The question: which of 10 crystals that contain tin has a Young's modulus of 67.0 GPa, within 7.0 GPa? The Young's modulus is calculated with PET-OMAD-S in UPET, one candidate at a time. The following table lists the mean nearest-neighbour distance of the candidates. All values come from earlier calculations.

```
candidate              mean nearest-neighbour distance (Å)
HfGeSnC (P3m1)                                        2.26
Li4Au2SnPb (R3m)                                      2.77
Ti4PdPt3Si3Sn (R3m)                                   2.53
Co2PtSnO4 (C2/m)                                      1.94
MgSnPbSe3 (P3m1)                                      2.87
TiPtSn (half-Heusler)                                 2.66
Mg8Si3Sn (Pm-3m)                                      2.77
GeSn4Te5 (I4)                                         2.99
PtSnO4 (P2/m)                                         2.01
Cu3Ag3Sn2 (Pmm2)                                      2.74
```

We know something from earlier results. In crystals that contain tin, the Young's modulus is mostly lower when the mean nearest-neighbour distance is larger. The search uses this. Starting with HfGeSnC, we obtain 109.1 GPa. Above the target, so we move to a larger mean nearest-neighbour distance. Ti4PdPt3Si3Sn (2.53 Å) yields 169.8 GPa. The rule of thumb does not hold for Ti4PdPt3Si3Sn. Its result moved away from the target. Clearly, the mean nearest-neighbour distance is not the only factor. We are above the target. We pick a crystal with a larger mean nearest-neighbour distance. That is MgSnPbSe3, with 2.87 Å, and it gives 65.3 GPa. That crystal meets the target of 67.0 GPa. The search ends after three runs.